The lattice parameter c of ZrSnS4 (P-4m2) should reach 6.8422 Å, within 0.0100 Å. The pressure needed for this is found by PET-OMat-S calculations in UPET 0.3.1. Only the settings 0, 1, 2 and 4 GPa are accessible to the calculations.

The run at 4 GPa comes first and gives 6.6945 Å. The current value is too low, and pressure usually shortens the lattice parameters. The search therefore moves to 1 GPa, which yields 6.8430 Å. The result meets the target of 6.8422 Å within tolerance, so the search stops here, after two runs.